Which of these 13 point defects in crystals that contain molybdenum has a change in volume per atom of −1.4 %, within 0.1 %? To find out, we calculate the change in volume per atom candidate by candidate, with rev-vdW-DF2 in VASP. From earlier calculations, the distance to the site's neighbours of each candidate is already known. The values are listed below.

\begin{tabular}{lrrr}
\hline
candidate & crystal structure & defect & mean distance to neighbours (Å) \\
\hline
NbMoTe4 & P-6m2 & 25\% Sb, +2.4\% biaxial strain in the (0001) plane & 2.76 \\
W2Mo2Se7S & P3m1 & Ta-doped, cell of 36 atoms & 2.58 \\
WMo3Se7S & P3m1 & Ta-doped, cell of 36 atoms & 2.52 \\
Mo4Te3Se4S & P3m1 & Sc-doped, cell of 36 atoms & 2.74 \\
TiMo3Te5Se3 & P3m1 & Br-doped, cell of 36 atoms & 2.65 \\
MoPI & P6\_3mc & S-doped, cell of 24 atoms & 2.42 \\
WMo2Te6 & P3m1 & Re-doped, cell of 36 atoms & 2.70 \\
WMoTe3S & P-3m1 & Bi-doped, cell of 36 atoms & 2.88 \\
WMo3Te4Se4 & P-6m2 & 25\% Bi & 2.96 \\
HfMoTeSe3 & P3m1 & V-doped, cell of 24 atoms & 2.53 \\
Mo2TeSe3 & P-6m2 & Cl-doped, cell of 36 atoms & 2.46 \\
Mo2SeS3 & P-6m2 & Cl-doped, cell of 36 atoms & 2.48 \\
MoSe2 & P6\_3/mmc & Re-doped, cell of 24 atoms & 2.53 \\
\hline
\end{tabular}

In earlier results for point defects in crystals that contain molybdenum, crystals whose distance to the site's neighbours is larger mostly have a change in volume per atom that is larger. This gives us a reasonable order in which to try the candidates.

Our starting candidate is S-doped MoPI. Its change in volume per atom turns out to be −1.6 %. This is too low, so we turn to a crystal with a larger distance to the site's neighbours: Cl-doped Mo2SeS3, whose distance to the site's neighbours is 2.48 Å. It gives −0.8 %. A linear estimate gives a distance to the site's neighbours of about 2.44 Å. Among the remaining candidates, Cl-doped Mo2TeSe3 comes closest at 2.46 Å. It gives −1.4 %. Since this falls within the tolerance, this crystal is the answer, found after three runs.